At which biaxial strain in the (001) plane does TiSi2 (Fddd) have a volume per atom of 14.541 Å³? A deviation of up to 0.020 Å³ is accepted. The search uses PBE calculations run in VASP. The set of accessible settings is limited to 0, +0.5, +1 and +1.5 %.

The first setting is 0 %. It yields 14.167 Å³. The current value is too low. It is known that stretching a crystal usually gives it more volume. The next setting is chosen on that basis. The run uses +1 %. It gives 14.417 Å³. By a straight line through the last two points, the target lies near +1.50 %. +1.5 % is the nearest setting available. It yields 14.543 Å³. This matches the target of 14.541 Å³ closely enough. The search ends.